Tuning the volume per atom of FeNiAuPt (Pmmm) by pressure

To find the pressure at which FeNiAuPt (Pmmm) has a volume per atom of 13.93 Å³ within 0.03 Å³, runs at several settings are calculated with PBE in VASP. Calculations are available only at 0, 2, 4 and 8 GPa.

A first run at 0 GPa yields 14.21 Å³. The value found up to this point is too high. Pressure lowers the volume per atom, so the search moves to 2 GPa, where the result is 14.06 Å³. By a linear estimate from the last two runs, the target lies at about 3.7 GPa. The closest setting that can be used is 4 GPa, and it gives 13.92 Å³. The target is reached within the tolerance, and the search finishes here.